# A search over the strain along [110] under uniaxial stress for a desired maximum zone-centre phonon frequency without LO shift in ZrHfO4 (P-4m2)

At which strain along [110] under uniaxial stress does the maximum zone-centre phonon frequency without LO shift of ZrHfO4 (P-4m2) come to 649.40 cm⁻¹, within a tolerance of 0.60 cm⁻¹? Calculations with PBEsol, carried out in VASP 6.6.1, are used to answer this. Runs were possible at 0, +1, +2 and +3 % only, and the discussion below is confined to these settings.

As a starting point, the calculation at +2 % gives 646.61 cm⁻¹. The value lies below the target. To establish the direction of the dependence, the calculation is repeated at 0 %, where the result is 655.97 cm⁻¹. A linear estimate based on the last two runs places the target near +1.4 %. The closest setting that can be used is +1 %, and there the result is 649.64 cm⁻¹. This lies within the tolerance, and the search therefore ends after three runs.